For NbSbBr (P3m1), the aim is to find the biaxial strain in the (0001) plane at which the density of states near the Fermi level comes to 0.716 states/eV per atom within 0.009 states/eV per atom. Calculations with PBE+D3(BJ), carried out in GPAW 26.7.0, settle the matter. At our disposal are runs at the settings -1, -0.5, 0, +0.5 and +1 % and at no others, and it is within this set that the answer has to be found.

The search opens with a run at 0 %, which gives 0.669 states/eV per atom. The value so far lies below the target, but one run alone does not reveal the direction in which to move, so a second is made at -1 %, giving 0.599 states/eV per atom.

The last two runs, joined by a straight line, suggest that the target is reached at about +0.67 %. We therefore take +0.5 %, the nearest setting, and obtain 0.717 states/eV per atom. The value is within the tolerance, so the search stops at this point.